## Screening crystals that contain vanadium for a target density

Among 14 crystals that contain vanadium, a crystal with a density of 6.6 g/cm³, within 0.3 g/cm³, is sought. The candidates are calculated individually with PBEsol in VASP.

For all candidates, the mean atomic mass is available in advance, as follows.

```
candidate   structure  mean atomic mass (u)
TaVP2O10         Amm2                 32.42
NaVSeO           Pmm2                 42.23
TiVO4            Pmmm                 27.13
HfNb2VO8         Cmmm                 45.27
TaVN               Cm                 81.97
ZrVTe8           P422                116.30
TiTaVB3          Imm2                 52.03
Na2CaV4O12     P4/nbm                 25.36
Ta2VMn3Sn2       Amm2                101.88
V2InB2           Cmmm                 47.66
VCr2O6       P4_2/mnm                 27.88
VCoNi3Pd3       P-4m2                 75.65
ScVO4        I4_1/amd                 26.65
TaVIn2O8         Amm2                 49.13
```

Earlier results for crystals that contain vanadium show that those with a higher mean atomic mass mostly also have a higher density. This relation guides the choice of the next candidate. For the first candidate, VCr2O6, the density comes out as 4.9 g/cm³. The last value being too low, HfNb2VO8 follows, with a higher mean atomic mass of 45.27 u. It returns 6.6 g/cm³. With this result inside the tolerance, the crystal is identified and the search stops.